# The lattice parameter a of AlInFe2Cu2 (P-6m2) as a function of pressure

The goal is a lattice parameter a of 4.1875 Å for AlInFe2Cu2 (P-6m2), with a tolerance of 0.0050 Å. We vary the pressure and calculate each case with PBE in VASP 6.6.1. Runs can only be made at 0, 2.5, 5 and 10 GPa.

The first run, at 5 GPa, gives 4.2328 Å. Here the result is too high. Since pressure usually shortens the lattice parameters, we can tell where to look rather than guess. The next run uses 10 GPa, and it yields 4.1885 Å. That value is near enough to the target, so we stop after two runs.